The search looked for an effective hole mass of 1.84 mₑ, within 0.07 mₑ, among 12 crystals of three elements. Each candidate was calculated in turn in SIESTA at the PBE level. All crystals were taken in structures that had already been relaxed with PBEsol. Earlier calculations had given the band gap for each candidate, listed in the table below.

| candidate | structure | band gap (eV) |
|---|---|---|
| Si2P2S | Cmc2_1 | 1.332 |
| GaAlN2 | Pmc2_1 | 3.144 |
| Sc2Zn3O6 | R3m | 2.242 |
| Si5Ge6Pb | C2 | 0.445 |
| MgTa2O6 | P4_2/mnm | 2.854 |
| Al5Ga3N8 | Cm | 3.383 |
| AlIn3O6 | Cm | 1.186 |
| AlInAs2 | F-43m | 0.812 |
| InAlSb2 | F-43m | 0.671 |
| HfSnO3 | I4/m | 1.537 |
| ZrHfS4 | Pc | 0.942 |
| In3AsO6 | R3 | 1.888 |

For crystals of three elements, earlier results indicated that the effective hole mass was mostly larger where the band gap was larger. This rule guided the search.

The calculation for Si5Ge6Pb, the starting candidate, gave 0.10 mₑ. The result was too low, so a crystal with a larger band gap was taken next: MgTa2O6, whose band gap is 2.854 eV. It gave 1.86 mₑ. With this result the crystal sought was found, and no further candidates were calculated.